Calculations with PBEsol+D3(BJ) in GPAW are used to identify which of 10 crystals that contain sulfur reaches an effective hole mass of 0.44 mₑ, within 0.02 mₑ, by taking the candidates one at a time. It should be kept in mind that the geometries come from a prior relaxation with PBE+D3(BJ).

Each candidate's minimum direct gap is available from earlier calculations, and the table that follows sets these values side by side.

\begin{tabular}{lrr}
\hline
candidate & structure & minimum direct gap (eV) \\
\hline
Ga3Se2S & Cm & 0.95 \\
As2S3 & P-1 & 1.69 \\
GaInSeS & R3m & 0.68 \\
Ga4Se3S & Pm & 0.85 \\
Sn2SeS3 & P3m1 & 1.01 \\
AlS & P6\_3mc & 2.32 \\
Ga6In2Se5S3 & P3m1 & 0.67 \\
In2SeS & P6\_3mc & 0.47 \\
Bi2Te2S & R3m & 0.52 \\
In3SbSe4S2 & Cm & 0.60 \\
\hline
\end{tabular}

For crystals that contain sulfur, earlier results suggest that the minimum direct gap and the effective hole mass tend to rise together: a larger minimum direct gap mostly comes with a larger effective hole mass. This guides the choice of candidates.

We start with As2S3, for which the calculation gives 1.16 mₑ. Because the last value is too high, the next candidate should have a smaller minimum direct gap. In2SeS, at 0.47 eV, is chosen and yields 0.17 mₑ. A straight line through the last two results puts the target at a minimum direct gap of about 0.80 eV. Of the candidates left, Ga4Se3S comes nearest, at 0.85 eV, and it gives 0.23 mₑ. Since the value lies below the target, we turn to a crystal with a larger minimum direct gap, namely Sn2SeS3 with 1.01 eV, and obtain 0.59 mₑ. The linear estimate based on the two most recent results is a minimum direct gap of about 0.94 eV. Ga3Se2S comes closest among the remaining crystals, at 0.95 eV, and gives 0.25 mₑ. At this point the search comes to an end without finding the crystal it was after. Both the guiding rule and the earlier results indicate a minimum direct gap between 0.95 eV and 1.01 eV, but among the candidates not yet tried there is none whose minimum direct gap lies between these bounds. The closest of the computed values was that of Sn2SeS3, namely 0.59 mₑ.